### Finding the biaxial strain in the (110) plane that sets the band gap of InAgI2 (I4/mcm)

For InAgI2 (I4/mcm), the biaxial strain in the (110) plane is varied until the band gap lies within 0.01 eV of 0.97 eV. The band gap at each setting is calculated with r2SCAN in GPAW. Runs are available only at -1, 0, +1 and +2 %.

At 0 %, the starting point, the result is 1.05 eV. The result is above the target. To learn the direction, a run at +1 % follows, which gives 1.13 eV.

A linear estimate from the last two runs puts the target near -1.0 %. The closest setting available is -1 %, and it yields 0.97 eV. The value falls inside the tolerance, and the search ends here.